**Searching crystals of space group P-43m that contain selenium for one with the wanted bulk modulus**

The question was which of these 13 crystals of space group P-43m that contain selenium reaches a bulk modulus of 50.6 GPa, give or take 1.0 GPa. I worked through them one by one with PET-MAD-S 1.6 in UPET 0.3.1. From earlier calculations, the mean nearest-neighbour distance of each candidate is already known:

```
candidate   mean nearest-neighbour distance (Å)
MgZn3Se4                                 2.4737
Cd4Te3Se                                 2.7478
Cs4SeS4                                  2.8898
Cd4TeSe3                                 2.6896
Zn4Te3Se                                 2.5520
Na3Ag5Se4                                2.8070
Hg4SeS3                                  2.5893
Mg3ZnSe4                                 2.5116
TaNbTl6Se8                               2.7248
Zn4TeSe3                                 2.4893
Hg4Se3S                                  2.6242
Zn4SeS3                                  2.3560
Cd4SeS3                                  2.5627
```

Among crystals of space group P-43m that contain selenium, a larger mean nearest-neighbour distance has mostly gone with a lower bulk modulus in earlier results. I let that steer which candidate to try.

The first candidate was Cs4SeS4. Its bulk modulus is 15.1 GPa. Too low. Next I took Zn4Te3Se, whose mean nearest-neighbour distance is smaller (2.5520 Å), and got 49.5 GPa. That was too low. I tried Zn4TeSe3 next, with a mean nearest-neighbour distance of 2.4893 Å, which is smaller, and found 56.1 GPa. That was too high. I tried Mg3ZnSe4 next, with a mean nearest-neighbour distance of 2.5116 Å, which is larger, and found 50.9 GPa. That makes this the crystal I was after, matching 50.6 GPa closely enough.